The aim is to find the strain along [001] under uniaxial stress at which the density of TiAlGa (I4_1md) reaches 5.214 g/cm³, to within 0.004 g/cm³. Calculations with PET-OMAD-S in UPET 0.3.1 are used for this. The choice of setting is confined to 0, +1, +2 and +3 %.

The first run, at +2 %, gives 5.186 g/cm³.
With the result too low and given that stretching a crystal usually lowers its density, the search moves to 0 %: 5.243 g/cm³.
The straight line through the two most recent runs meets the target at about +1.0 %. At +1 %, the nearest setting, the result is 5.215 g/cm³.
That meets the target of 5.214 g/cm³ within the tolerance, and the search stops after three runs.